**Identification of a crystal with a specified band gap among sheets that contain iodine**

This record covers a search among 12 sheets that contain iodine for a band gap of 1.0 eV within 0.1 eV. The band gap of each candidate was calculated individually, using PBE+D3(BJ) in GPAW 26.7.0. From earlier calculations, the mean nearest-neighbour distance was available for every candidate:

```
candidate                         form  mean nearest-neighbour distance (Å)
WMoAs2I2                  single layer                               2.6422
CdI2       parallel, I over a deeper I                               2.9993
Bi2PICl2                      2 layers                               2.7452
PtPI                      single layer                               2.5585
Hg2PI                     single layer                               2.6210
Be2PI                         2 layers                               2.1753
SbAsI6                    single layer                               2.8999
Zn2PI                         2 layers                               2.4062
YSbI6                     single layer                               3.0236
Cd2I3Cl                   single layer                               2.8762
BiI3                      single layer                               3.0977
YCI                       single layer                               2.2457
```

The choice was guided by earlier results for sheets that contain iodine, among which a larger mean nearest-neighbour distance mostly went with a larger band gap. Run one was done for CdI2 and gave 2.4 eV. With the result too high, the search moved to a smaller mean nearest-neighbour distance: Hg2PI (2.6210 Å), which gave 0.0 eV. A straight-line estimate through the two latest results pointed to a mean nearest-neighbour distance near 2.7786 Å. Among the candidates left, Bi2PICl2 (2.7452 Å) was closest. Its result was 1.1 eV. The search ended with Bi2PICl2, whose result of 1.1 eV met the target. It required three runs in all.